The question addressed here is which pressure gives ReMoSe4 (P-6m2) a density of states near the Fermi level of 0.481 states/eV per atom, to within 0.004 states/eV per atom. Runs are carried out with PBE+D3(BJ) in VASP. It should be borne in mind that the workflow permits runs at 0, 1.5, 3, 4.5 and 6 GPa alone.

Starting at 6 GPa yields 0.468 states/eV per atom. Next is 3 GPa, which gives 0.496 states/eV per atom. It was chosen because the first run, at an extreme of the range, gave a value below the target, so only one side of the range was left to search. The last two points, joined by a straight line, meet the target at around 4.6 GPa. Taking the nearest available setting, 4.5 GPa, the result is 0.479 states/eV per atom. The result is within tolerance, which concludes the search.